The volume per atom of Pd (fcc) should come to 14.653 Å³, within 0.020 Å³. Calculations in Quantum ESPRESSO with PBEsol show at which share of Pd replaced by Pt this happens. Runs are possible only at 0, 25, 50, 75 and 100 %.

The first try uses 50 % and yields 14.736 Å³.

The value lies above the target, and a single point gives no direction. We therefore try 0 % and get 14.586 Å³.

A linear estimate places the target at about 22 %. Since 25 % is the nearest available setting, the next run uses it and gives 14.649 Å³.

With 14.649 Å³ at 25 %, the search ends after three runs.